## Crystals of space group P-4m2: looking for a suitable formation energy

Among 13 crystals of space group P-4m2, the aim was to find one whose formation energy is -3.01 eV/atom, give or take 0.10 eV/atom. Each candidate was calculated in turn with SevenNet-0+D3(BJ), using SevenNet. Here are the volumes per atom of the candidates, as known from previous calculations:

| candidate | volume per atom (Å³) |
|---|---|
| Rb4Al3GaO8 | 16.876 |
| Ga4BiSb3 | 29.539 |
| YNbO4 | 11.389 |
| Ba2Sr4SnPbO2 | 29.183 |
| In2BiAs | 33.245 |
| Al4BiSb3 | 29.899 |
| In2BiSb | 36.723 |
| MgMnSe2 | 25.373 |
| Al2SbAs | 25.605 |
| In4BiSb3 | 35.883 |
| Zr3HfO8 | 11.352 |
| Zr3GeO8 | 11.146 |
| Zr3TiO8 | 11.024 |

Within crystals of space group P-4m2, earlier results point to a higher formation energy for those with a larger volume per atom in most cases, so I used that as a guide.

Rb4Al3GaO8 was calculated first and gave a formation energy of -2.42 eV/atom. Since the result is above the target, I picked YNbO4, whose volume per atom is smaller, at 11.389 Å³. It came out at -2.97 eV/atom. So this is the crystal in question, and the search ended after two runs.